The target was a lattice parameter a of 6.686 Å for LuNbSiGeO8 (I-4m2), within 0.005 Å, reached by varying the pressure. The calculations used PBE in the unnamed plane-wave code. Runs were possible only at 0, 2, 4 and 8 GPa.

A first calculation at 0 GPa returned 6.739 Å. The value so far was too high. Since pressure usually shortens the lattice parameters, the next run used 4 GPa, which gave 6.687 Å. As this lay within the tolerance, the search stopped here, having used two runs.